The question considered here is the biaxial strain in the (001) plane at which MnCu3 (Pmmm) attains an in-plane stress of 5.70 GPa, with a tolerance of 0.70 GPa. Calculations with PBEsol, carried out in VASP, are used to answer it. Calculations are available only at -3, -1.5, +1.5 and +3 %.

At -3 %, the starting point, the calculation gives -8.06 GPa. So far the result is too low. It is known that more stretching needs more tensile stress. The search therefore moves to -1.5 %, and the result there is -4.09 GPa.

On a linear estimate from the last two points, the target would be met at about +2.2 %. A run at +1.5 %, the nearest setting available, gives 3.80 GPa. The change was in the right direction, though insufficient. Continuing further, a run at +3 % gives 7.24 GPa. The results for +1.5 % and +3 %, two neighbouring settings, enclose the target of 5.70 GPa, and no setting between them is available. Neither result is within the tolerance. The closer one is +3 %, with 7.24 GPa, and a straight-line estimate reaches the target at about +2.3 %.